The question addressed here is which biaxial strain in the (001) plane brings the in-plane stress of ZnSe (zinc blende) to 1.440 GPa, to within 0.100 GPa, and it is answered by a series of PET-OMat-S+D3(BJ) calculations with UPET. Runs are available at -2, -1, +1 and +2 % and at no other setting.

At +1 %, the starting point of the search, the result is 0.723 GPa. As the current result is too low and more stretching needs more tensile stress, the search continues on the side this indicates, with +2 %. That run gives 1.382 GPa. With this value inside the tolerance, the search is complete after two runs.